# Setting strain along [100] under uniaxial stress so that TaWSi4 (C2/m) has the wanted volume per atom

Target: a volume per atom of 14.38 Å³ for TaWSi4 (C2/m), with a tolerance of 0.02 Å³. The setting to vary is the strain along [100] under uniaxial stress, and the calculations use SevenNet-l3i5 in SevenNet 0.13.0. We can only run the calculations at -3, -1.5, 0, +1.5 and +3 %.

Run one is at 0 %. It gives 14.23 Å³.

Because stretching a crystal usually gives it more volume and the current value is too low, the next setting to try is +1.5 %. This yields 14.31 Å³.

A straight line through the last two runs reaches the target at about +2.8 %. The nearest available setting is +3 %, which gives 14.39 Å³.

The result matches the target within the tolerance, so we stop here.